### Selection of a crystal with a given band gap from crystals of space group C222

Which of 11 crystals of space group C222 has a band gap of 4.73 eV, within 0.20 eV? The band gap is calculated with r2SCAN in the unnamed plane-wave code, one candidate at a time. The mean nearest-neighbour distance of each candidate is known from earlier calculations and is listed in the following table.

| candidate | mean nearest-neighbour distance (Å) |
|---|---|
| Si2CO6 | 1.48 |
| Sn2Te6C | 2.47 |
| HfSn3O8 | 2.05 |
| ZnNiSn8 | 2.73 |
| TaNb2Ge6 | 2.66 |
| Al5InAs6 | 2.47 |
| Si3Sn9O16 | 1.91 |
| Al5InP6 | 2.39 |
| TiSi2O6 | 1.63 |
| ZnPtSn8 | 2.82 |
| Al5InSb6 | 2.69 |

In earlier results for crystals of space group C222, the mean nearest-neighbour distance and the band gap mostly change in opposite directions: a larger mean nearest-neighbour distance is accompanied by a smaller band gap. The choice of candidates follows this trend.

1. The first crystal calculated is HfSn3O8, with a band gap of 3.17 eV.
2. The value falls short of the target. Next, TiSi2O6 is chosen for its smaller mean nearest-neighbour distance (1.63 Å), and 4.70 eV is obtained.

The search is ended here, since this crystal is the one sought. It was found after two runs.